## Searching films that contain phosphorus for a target electron affinity

Question: which of 14 films that contain phosphorus reaches an electron affinity of 3.748 eV, within 0.050 eV? I answer it one calculation at a time, with PBEsol in Quantum ESPRESSO.

Each candidate's band gap, taken from earlier calculations, is shown below.

```
candidate	crystal structure	film	band gap (eV)
Al2InAsP2(100)	Imm2	6.0 Å	0.441
GaP(10-10)	wurtzite	6.6 Å	1.411
GaPO4(110)	C222_1	5.0 Å	4.469
GaInBP3(11-20)	P3m1	7.5 Å	0.875
AlGa3As3P(010)	Cm	9.9 Å	0.715
GaIn2AsP2(010)	Imm2	18.4 Å	0.757
Li4PC2N3(110)	Amm2	8.0 Å	3.032
Al2In2As3P(010)	Cm	6.2 Å	0.351
AlBPN(11-20)	R3m	7.9 Å	0.881
In3As2P(100)	Imm2	4.3 Å	1.575
Al3In2P5(11-20)	R3m	4.0 Å	1.993
Cd2PI(11-20)	R3m	6.5 Å	1.606
Al2GaAs2P(010)	Imm2	11.9 Å	0.975
AlGaPN(010)	Cm	8.7 Å	0.814
```

Earlier results for films that contain phosphorus show that those with a larger band gap mostly have a smaller electron affinity. I use this to choose candidates.

Starting with Cd2PI(11-20): 3.834 eV. Too high. Moving to a larger band gap, the next choice is Al3In2P5(11-20) (1.993 eV), which yields 3.781 eV. So this is the one, and I stop here.